# Finding the biaxial strain in the (10-10) plane at which Sc2InN3 (P-3m1) reaches a target density

The density of Sc2InN3 (P-3m1) should come to 5.81 g/cm³, within 0.02 g/cm³. Calculations in the unnamed code with PBEsol show at which biaxial strain in the (10-10) plane this happens. Runs are possible only at -2, -1, 0, +1 and +2 %.

The first run, at 0 %, gives 5.88 g/cm³.

The current result is too high. It is known that stretching a crystal usually lowers its density. This points to +1 %, which gives 5.80 g/cm³.

With this result inside the tolerance, the search ends. It takes two runs in all.

The runs, interpolated, place exactly 5.81 g/cm³ at roughly +0.88 %.